Question: at which biaxial strain in the (001) plane does the density of ZrHfTi2O8 (Pmmm) reach 5.983 g/cm³, within 0.020 g/cm³? Calculations with r2SCAN in the unnamed plane-wave code answer it. Runs can be made only at -2, -1, 0, +1 and +2 %. Settings in between cannot be run.

The search begins at +2 %, with a result of 5.695 g/cm³. Because stretching a crystal usually lowers its density and the current value is too low, the next setting to try is 0 %. This yields 5.881 g/cm³.

Draw a straight line through the last two results. It meets the target at roughly -1.1 %. Next run: -1 %, giving 5.977 g/cm³. The tolerance is met. The search stops here.